The search covers 10 crystals that contain tungsten, looking for a formation energy of -2.040 eV/atom within 0.080 eV/atom, and each candidate is calculated individually with PBEsol in VASP. The table below gives the mean atomic mass of each candidate, which is already available.

| candidate | mean atomic mass (u) |
|---|---|
| CoIrRuW (Pmmm) | 134.02 |
| WSiC2 (R3m) | 58.99 |
| VW2 (Fmmm) | 139.54 |
| WMoSiGe (P3m1) | 95.13 |
| TaW2Mo (P4/mmm) | 161.15 |
| W2SiGeO8 (C2/m) | 49.70 |
| TiWO4 (P-4m2) | 49.28 |
| NbAl2WN4 (P3m1) | 48.34 |
| HfTiWN3 (Imm2) | 75.37 |
| WN (P6_3mc) | 98.92 |

Since earlier results for crystals that contain tungsten show that a higher mean atomic mass mostly comes with a higher formation energy, that relation is used to decide which candidate to try.

WN was calculated first and gives a formation energy of -0.406 eV/atom.

Being too high, this calls for a candidate with a mean atomic mass that is lower. TiWO4, at 49.28 u, gives -2.276 eV/atom.

A linear estimate from the last two results points to a mean atomic mass of roughly 55.54 u. The nearest remaining crystal is WSiC2 (58.99 u), and its result is 0.303 eV/atom.

A straight line through the last two results puts the target at a mean atomic mass of about 50.17 u. Of the remaining candidates, W2SiGeO8 comes closest at 49.70 u, and it gives -2.068 eV/atom.

This is the one we were after, which ends the search after four runs.